Selection of a crystal by maximum atomic spin moment from crystals of three elements

Which of 13 crystals of three elements has a maximum atomic spin moment of 6.6 μB, within 0.2 μB? The maximum atomic spin moment is calculated with PBE+U in VASP 6.6.1, one candidate at a time. Earlier calculations give the volume per atom of each candidate:

\begin{tabular}{lr}
\hline
candidate & volume per atom (Å³) \\
\hline
Ca3GdAl8 (R3m) & 21.2 \\
Ca4GdAu2 (P-1) & 31.5 \\
GdCo2Ge (Pnma) & 16.2 \\
MgCr2F10 (C2) & 13.6 \\
Gd3Ir4As4 (I-43m) & 20.7 \\
EuW4Si2 (Pnnm) & 18.8 \\
Co4OF6 (Ccce) & 11.1 \\
Gd4Ga12Pt (Im-3m) & 19.3 \\
Mg4V2O9 (P-3c1) & 10.3 \\
EuMgSi (Pnma) & 24.7 \\
GdCo12Cu (Fm-3c) & 12.6 \\
Fe7PbO12 (C2/m) & 10.9 \\
Gd3Rh4Ru (Cmcm) & 19.2 \\
\hline
\end{tabular}

Earlier results for crystals of three elements show that those with a larger volume per atom mostly have a larger maximum atomic spin moment. This guides the choice of candidates.

1. First, Ca4GdAu2 is calculated. Result: 7.1 μB.
2. Above target, so the next candidate is EuMgSi, with a smaller volume per atom of 24.7 Å³. It gives 6.7 μB.

With this result inside the tolerance, the crystal is identified and the search is complete after two runs.